At which pressure does the change in volume per atom of YNi2Si2 (I4/mmm) reach -4.47 %, within 0.20 %? We answer this with MACE-MPA-0 calculations in MACE. Only 2, 4, 6 and 8 GPa are available as settings for the runs.

Our first run uses 8 GPa and returns -5.74 %. We begin at the edge of the range and get a value that is too low. This leaves one direction open, so we continue with 6 GPa and obtain -4.46 %. That is within the tolerance, so no further runs are needed. Between the runs, an interpolation puts exactly -4.47 % at about 6.02 GPa.